## Which of the crystals of space group I-4m2 that contain arsenic reaches the target minimum direct gap

Among 11 crystals of space group I-4m2 that contain arsenic, we look for a minimum direct gap of 1.194 eV, within 0.050 eV, and run r2SCAN in VASP on one candidate at a time. The crystal structures stem from an earlier PBEsol relaxation. For every candidate, we know the mean atomic mass in advance, as the table shows.

| candidate | mean atomic mass (u) |
|---|---|
| Ga5SbAs4 | 77 |
| AlGa2As2P | 58 |
| AlIn2As3 | 80 |
| Al5SbAs4 | 56 |
| Al2GaAs3 | 58 |
| Al3As2N | 41 |
| Al7SbAs6 | 54 |
| Ga3SbAs2 | 80 |
| Al3Ga4SbAs6 | 67 |
| GaIn2As3 | 87 |
| Ga3As2P | 65 |

Among crystals of space group I-4m2 that contain arsenic, a higher mean atomic mass mostly goes with a smaller minimum direct gap, according to earlier results. The search uses this to pick the next candidate.

The first candidate is Ga3As2P, and its minimum direct gap comes out as 1.378 eV.

Too high. The next candidate, Al3Ga4SbAs6, has a higher mean atomic mass (67 u) and yields 1.163 eV.

This crystal meets 1.194 eV, and the search concludes.